**Which biaxial strain in the (0001) plane brings the volume per atom of ZnGeN2 (R-3m) to a set value?**

You vary the biaxial strain in the (0001) plane for ZnGeN2 (R-3m) until its volume per atom comes to 9.17 Å³ within 0.03 Å³. The calculations run in GPAW with PBEsol+D3. You can run the calculation only at -3.6, -2.4, -1.2 and 0 %.

At 0 %, the first calculation yields 9.33 Å³. So far the result is too high. We know that stretching a crystal usually gives it more volume. This tells us which side to search, and the next run uses -1.2 %, which gives 9.16 Å³. That meets the target within the tolerance. The search ends here, after two runs. Between the runs, the value would hit exactly 9.17 Å³ near -1.13 %.